We searched for the biaxial strain in the (11-20) plane at which MgZn2CdO4 (R3m) had a minimum direct gap of 0.681 eV, allowing a deviation of 0.006 eV. All runs used SCAN in VASP. Before these calculations, the crystal structures had been relaxed with r2SCAN. We could only run calculations at 0, +1, +2 and +3 %, so we limited the search to these settings.

Our first run was at 0 %. It gave 0.717 eV.

We had started at one end of the range, and the result there was already too high. Because no setting lay further out on that side, the search could only continue in the other direction. The next run used +1 % and returned 0.682 eV. The value lay within the tolerance, and the search was complete after two runs.